At which pressure does the Fermi velocity of Pt2Si (I4/mmm) reach 10.527 ×10⁵ m/s, within 0.004 ×10⁵ m/s? PBE calculations in FLEUR answer this. Geometries come from an earlier relaxation with PBEsol. Runs can be done only at 0, 1.5, 3 and 6 GPa.

The first run, at 6 GPa, gives 10.442 ×10⁵ m/s. The first run used an end setting of the range and its result was too low, so only settings on one side remain. The next is 1.5 GPa, which gives 10.519 ×10⁵ m/s. The target is still not reached after a step in the right direction, so the next run is at 0 GPa: 10.538 ×10⁵ m/s. The target 10.527 ×10⁵ m/s is bracketed by the neighbouring settings 0 GPa and 1.5 GPa, but neither result is close enough, so the search stops without a hit. 1.5 GPa is closest at 10.519 ×10⁵ m/s. Interpolating linearly yields about 0.9 GPa.